# Minimum direct gap across crystals of space group R3m: progress toward a match

We set out to find which of 15 crystals of space group R3m has a minimum direct gap of 5.016 eV, within 0.200 eV, calculating the minimum direct gap with HSE06@PBE in GPAW for one candidate at a time. We took the crystal structures as relaxed earlier with r2SCAN. We started from the known mean atomic mass of all candidates, given in the table below.

```
candidate   mean atomic mass (u)
CsGeI3                     117.2
K4ZnAsP                     46.8
RbGeI3                     107.8
KSiAsO                      39.5
CdZnS2                      60.5
LiNO3                       13.8
TlGeI3                     131.5
Cd2TeSe                    107.8
RbYBr2Cl2                   67.5
KYBr2Cl2                    59.8
Cs2CdSeSO6                  53.2
GaInP2                      61.6
AlBiO3                      56.8
LiCNO                       12.2
KGeI3                       98.5
```

For crystals of space group R3m, previous results indicate that the minimum direct gap tends to be smaller where the mean atomic mass is higher, and the choice of the next candidate followed this trend.

A first calculation, for CsGeI3, yielded a minimum direct gap of 1.296 eV.

As that fell short of the target, Cs2CdSeSO6 followed, a crystal with a lower mean atomic mass (53.2 u), and it gave 4.908 eV.

The search therefore stopped with this crystal as the one being looked for.